A crystal with the wanted formation energy among crystals that contain zirconium

Goal: among 15 crystals that contain zirconium, find one with a formation energy of -2.90 eV/atom (tolerance 0.10 eV/atom). Each candidate is calculated separately in VASP 6.6.1 at the PBE level. Each candidate already has a calculated mean nearest-neighbour distance. These are:

\begin{tabular}{lr}
\hline
candidate & mean nearest-neighbour distance (Å) \\
\hline
Zr3Ga2 (P4/mbm) & 2.7247 \\
ZrTaSe2 (P-6m2) & 2.6306 \\
ZrAl2PbO6 (P-3m1) & 1.9454 \\
ZrIr2 (cubic Laves) & 2.7759 \\
ZrTi3O8 (Pm) & 1.8720 \\
Zr2HfNbS8 (C222) & 2.4962 \\
ZrSi (rock salt) & 2.6986 \\
Zr2HfTiO8 (P1) & 2.0007 \\
Zr3Co2WSi3 (Amm2) & 2.5240 \\
Zr2GeO6 (C222) & 1.8494 \\
Zr2HfTiSi4 (Pmm2) & 2.6781 \\
LaZrGa2Pb2 (Amm2) & 2.9423 \\
ZrTiSi2O8 (P321) & 1.7175 \\
ZrSnO4 (P2/c) & 2.0749 \\
ZrGeO4 (I4\_1/a) & 1.8545 \\
\hline
\end{tabular}

Choice of candidate uses a trend from earlier results: among crystals that contain zirconium, those with a larger mean nearest-neighbour distance mostly have a higher formation energy.

Run 1 is ZrSnO4. Result: -2.50 eV/atom. Since the value is too high, a crystal with a smaller mean nearest-neighbour distance is chosen next. This is ZrAl2PbO6, with 1.9454 Å, and it gives -2.52 eV/atom. To bring the value down, Zr2GeO6 is chosen (mean nearest-neighbour distance 1.8494 Å, smaller). Result: -2.69 eV/atom. Drawing a straight line through the two latest points gives a mean nearest-neighbour distance of roughly 1.7308 Å. ZrTiSi2O8, with 1.7175 Å, is nearest and yields -2.94 eV/atom. Match found. The search ends with this crystal.